## Selecting from crystals of space group I-4m2 by volume per atom

Which of 10 crystals of space group I-4m2 has a volume per atom of 33.919 Å³, within 0.800 Å³? The volume per atom is calculated with PBEsol in VASP 6.6.1, one candidate at a time. The table gives the mean atomic mass, already known, for every candidate.

```
candidate  mean atomic mass (u)
Mg3SeS2                    36.0
Ga2SbAs2P                  73.7
TaVO4                      49.3
Ni2PdPt                   104.7
Mg3Hg2Te5                 111.2
MnCoSb                     78.5
Mg3Hg2Se5                  86.9
SrCu4PbO4                  61.3
CdHg2Te3                  149.4
ZrBN2Cl                    33.1
```

Earlier results for crystals of space group I-4m2 show that those with a higher mean atomic mass mostly have a larger volume per atom, and this guides the choice.

1. Calculated first, Ga2SbAs2P gives a volume per atom of 24.774 Å³.
2. Too low, so the search moves to a higher mean atomic mass. Mg3Hg2Te5, at 111.2 u, gives 33.885 Å³.

This crystal is the one that was looked for, so the search ends here.